# Target density for GeSnSb4Te8 (C2/m): search over biaxial strain in the (100) plane

The aim is to find the biaxial strain in the (100) plane at which the density of GeSnSb4Te8 (C2/m) reaches 6.499 g/cm³, within 0.007 g/cm³. This is determined by calculations with MACE-MPA-0 in MACE 0.3.16. Runs can be performed at -2.4, -1.6, -0.8 and 0 %, and at no other setting.

Run 1 is made at -1.6 % and gives 6.518 g/cm³. It is known that stretching a crystal usually lowers its density. As the value was too high, the search moved to 0 %, and the result was 6.453 g/cm³. The linear estimate from the last two runs is about -1.13 %. The run is made at -0.8 %, the nearest available setting, and gives 6.484 g/cm³. The target of 6.499 g/cm³ falls between the results for -1.6 % and -0.8 %, which are neighbouring settings. Both results miss it by more than the tolerance. The nearest is -0.8 %, which gives 6.484 g/cm³. On a straight line between the two, the target corresponds to roughly -1.15 %.